Which biaxial strain in the (11-20) plane gives B2SbAs (R3m) a band gap of 0.34 eV, within 0.02 eV? We address this with PBEsol calculations in VASP. Calculations are available only at 0, +1.5, +3 and +4.5 %.

We start at 0 %. This gives 0.59 eV. A value that is too high results from the first, extreme setting. Only the settings on one side stay in play. +1.5 % follows and gives 0.46 eV. A linear estimate places the target near +2.9 %. The closest available setting is +3 %. The run gives 0.35 eV. It matches 0.34 eV within the tolerance. The search ends after three runs.